Finding a crystal with the wanted effective electron mass among crystals that contain tin

We search 14 crystals that contain tin for one with an effective electron mass of 0.940 mₑ, within 0.030 mₑ, and calculate each candidate in turn with PBEsol in the unnamed code.

Previous calculations supply the minimum direct gap for all candidates. We list them here.

\begin{tabular}{lr}
\hline
candidate & minimum direct gap (eV) \\
\hline
BaSrHfSnO6 (P4\_2/mmc) & 3.503 \\
Na2BeSnS4 (I-4) & 2.293 \\
Ti2SnPb3O9 (P4/mmm) & 1.732 \\
SnC (P3m1) & 0.848 \\
ZnIn2SnO6 (R3) & 1.250 \\
ZrSn3C4 (P-43m) & 2.115 \\
Zr2Hf2SnO10 (R-3m) & 3.165 \\
ZrHfSn2O6 (R3m) & 2.668 \\
SrSc2SnO6 (R32) & 1.420 \\
SiGe2SnO8 (P-1) & 1.798 \\
HfGe2SnO6 (P4/mmm) & 1.648 \\
GeSnO4 (P-6m2) & 2.008 \\
SrTi2SnO6 (Amm2) & 1.939 \\
CaCu2SnSe3S (Cm) & 0.432 \\
\hline
\end{tabular}

Among crystals that contain tin, a larger minimum direct gap mostly goes with a larger effective electron mass, according to earlier results. This guides which candidate we try. For Zr2Hf2SnO10, the first candidate, we get 2.107 mₑ. Since the value is too high, we try ZnIn2SnO6, which has a smaller minimum direct gap (1.250 eV). It gives 0.169 mₑ. A straight line through the last two results puts the target at a minimum direct gap of about 2.012 eV. Of the crystals left, GeSnO4 comes nearest, with 2.008 eV. It gives 0.298 mₑ. The result is too low. Next comes ZrHfSn2O6, whose minimum direct gap is larger at 2.668 eV, and it yields 0.396 mₑ. No untried candidate lies in the range the search now points to. The results and the search rule call for a minimum direct gap between 2.668 eV and 3.165 eV. The closest we get is 0.396 mₑ, for ZrHfSn2O6, so the search ends without a match.